## Which of the crystals of space group Cm has the wanted minimum direct gap

There are 13 crystals of space group Cm to choose from. We want one with a minimum direct gap of 1.5 eV, give or take 0.1 eV. We calculate one candidate at a time with PBE in the unnamed plane-wave code. Below is the volume per atom of each candidate. These numbers are from earlier calculations.

```
candidate   volume per atom (Å³)
Si7Ge4Sn                    22.6
AlGa3B2P6                   17.5
AlGa3As2P2                  22.2
AlGaIn2S6                   21.7
LaTa2AlS8                   24.1
LaScTa2S8                   24.6
AlGaIn2P4                   23.5
ScAlIn2N4                   14.2
Mg2ZnSi3N6                  10.9
LaScTa2O8                   13.9
Sc2Ga3InN6                  11.5
Y2TaAsO8                    12.4
Al2Ga2AsP3                  21.5
```

Earlier results for crystals of space group Cm show a trend. Those with a larger volume per atom mostly have a smaller minimum direct gap. I used this to choose the next candidate. The search begins with AlGaIn2P4. Its minimum direct gap is 1.1 eV. This is too low. So we pick a crystal with a smaller volume per atom: Al2Ga2AsP3, with 21.5 Å³. It gives 1.4 eV. This is within the tolerance. So this crystal is the one, found after two runs.